### Which biaxial strain in the (001) plane brings the strain normal to the plane of Fe2Ni4PdPt (Pmmm) to a set value

The question is which biaxial strain in the (001) plane gives Fe2Ni4PdPt (Pmmm) a strain normal to the plane of 2.792 %, to within 0.300 %, and it is answered by EAM calculations in LAMMPS 22 Jul 2025. Calculations are available only at -2, -1, +1 and +2 %, so the answer has to be chosen from among these settings.

Starting at +2 %, the result is −3.046 %. The result up to now is too low. It is known that a crystal that is stretched in a plane usually gets thinner across it, so the setting should be changed in that sense, and we therefore try +1 %, obtaining −1.476 %. A straight line through the last two runs reaches the target at about −1.7 %. The nearest available setting is −2 %, which gives 2.773 %. The result agrees with 2.792 % to within the tolerance, and no further runs are needed.